### A search over strain along [001] under uniaxial stress for a target volume per atom of GaInAu2O4 (C2/m)

Using PBEsol in VASP 6.6.1, we look for the strain along [001] under uniaxial stress at which the volume per atom of GaInAu2O4 (C2/m) comes to 13.26 Å³, with a tolerance of 0.01 Å³. The calculations are possible at -3, -2, -1 and 0 % and at no other setting.

The search starts at 0 %, where the result is 13.28 Å³. The current value is too high, and stretching a crystal usually gives it more volume. The next setting is therefore −1 %. It returns 13.22 Å³. The search ends here without a setting that works. Between −1 % and 0 % the result crosses 13.26 Å³, but both values fall outside the tolerance. Of the two, 0 % comes closest with 13.28 Å³. A straight line between them hits the target at roughly −0.3 %.